For Mg14SnSb (Amm2), the biaxial strain in the (001) plane is changed until the mean nearest-neighbour distance is 3.066 Å, within 0.002 Å. All runs are done with PBEsol in VASP 6.6.1. Only the values -2.4, -1.6, -0.8 and 0 % can be sampled in the calculations.

A first run at 0 % yields 3.113 Å.

The value so far is too high. We know that stretching a crystal usually moves its atoms apart. The next run therefore used -1.6 %. It gave 3.083 Å.

A straight line through the last two runs reaches the target at about -2.51 %. The nearest available setting is -2.4 %, which gives 3.066 Å.

This value is close enough to the target. The search is complete after three runs.